For Li4GaBSb2 (R-3m), the pressure is sought at which the lattice parameter a equals 4.420 Å within a tolerance of 0.008 Å. The lattice parameter a is calculated with PET-MAD-S 1.6 using UPET. Calculations are available only at 0, 1.5, 3 and 6 GPa.

Starting at 0 GPa, the calculation gives 4.579 Å. Because pressure usually shortens the lattice parameters, a value that is too high points to 1.5 GPa as the next setting. This run gives 4.532 Å. A straight line through the two most recent results suggests the target near 5.1 GPa. The closest available setting is at 6 GPa, and there the value is 4.414 Å. The value is thus close enough to the target of 4.420 Å, and the search concludes.

The table below summarises every run described above, in the sequence in which it was performed.

| pressure (GPa) | a (Å) |
|---|---|
| 0 | 4.579 |
| 1.5 | 4.532 |
| 6 | 4.414 |